At which pressure does the mean nearest-neighbour distance of YZr3HfAlN2 (P3m1) reach 2.454 Å, within 0.003 Å? This is answered by calculations with MACE-MPA-0 in MACE. We can perform runs at 0, 5, 10 and 15 GPa, but at no other settings.

At 0 GPa, the starting point, the calculation gives 2.480 Å. Because pressure usually brings the atoms closer together, a result that is too high tells us which side to search next. The protocol takes 10 GPa and obtains 2.433 Å. A linear estimate from the last two points puts the target near 5.5 GPa, so the run is made at 5 GPa, the closest setting available, and gives 2.455 Å. This value satisfies the tolerance, so the protocol stops at this point.